The question is which of 8 crystals that contain tin has a minimum direct gap of 0.176 eV, within 0.030 eV. It is answered by calculating the minimum direct gap of the candidates one by one, with LDA in CP2K. For the relaxation of the crystal structures, which was done before these calculations, rev-vdW-DF2 had been used.

Before the search is started, the mean atomic mass is known for every candidate, as shown below.

| candidate | structure | mean atomic mass (u) |
|---|---|---|
| Ge7SnSe8 | Cm | 78.7 |
| CdSnO2 | P4mm | 65.8 |
| ZnSnO2 | Aem2 | 54.0 |
| SnBiSbTe4 | R3m | 137.1 |
| CdSn3O4 | C2/m | 66.6 |
| MgSn5O6 | P4mm | 59.5 |
| MgZnSn2O4 | P4mm | 48.9 |
| GeSnSe2 | Pmc2_1 | 87.3 |

From earlier results it is known that, for crystals that contain tin, the minimum direct gap is mostly smaller when the mean atomic mass is higher. This rule, which is limited to crystals that contain tin, is followed here.

The calculation is first made for ZnSnO2, giving 1.993 eV.

A higher mean atomic mass should bring the value down, so SnBiSbTe4 is chosen, with 137.1 u. Its result is 0.183 eV.

The target, 0.176 eV, is met within the tolerance, so the search ends with this crystal after two runs.